### A target mean nearest-neighbour distance among crystals that contain tungsten

Among 10 crystals that contain tungsten, the aim is to find one with a mean nearest-neighbour distance of 2.07 Å, within 0.02 Å. The mean nearest-neighbour distance is calculated with r2SCAN+D3(BJ) in the unnamed code, one candidate at a time. The table below lists the candidates together with their mean atomic mass, which is already known.

```
candidate         mean atomic mass (u)
ZrWS4 (P-3m1)                     67.2
Hf3WO8 (P-4m2)                    70.6
WSeS (P-6m2)                      98.3
HfW2O8 (P-3m1)                    61.3
TiW3Te4S4 (Pm)                   103.2
W2SeS3 (P3m1)                     90.5
Re2W2Se7S (Pm)                   110.4
WMoSe2S2 (Cm)                     83.6
WSe2 (R3m)                       113.9
NbWMo2Se8 (Pmm2)                  91.7
```

The choice among candidates rests on a trend seen earlier for crystals that contain tungsten. There, a larger mean nearest-neighbour distance mostly accompanies a higher mean atomic mass. The calculation begins with WSe2 and yields 2.53 Å. The value exceeds the target, so the search moves to a lower mean atomic mass. The next candidate, WMoSe2S2, has 83.6 u. It yields 2.44 Å. Since the result is too high, a candidate with a lower mean atomic mass is chosen. HfW2O8 has a mean atomic mass of 61.3 u and gives 1.79 Å. The last two results define a straight line that meets the target at a mean atomic mass near 70.9 u. The candidate Hf3WO8, with 70.6 u, comes closest. The calculation gives 2.06 Å. It meets the target of 2.07 Å within the tolerance. The search ends after four runs.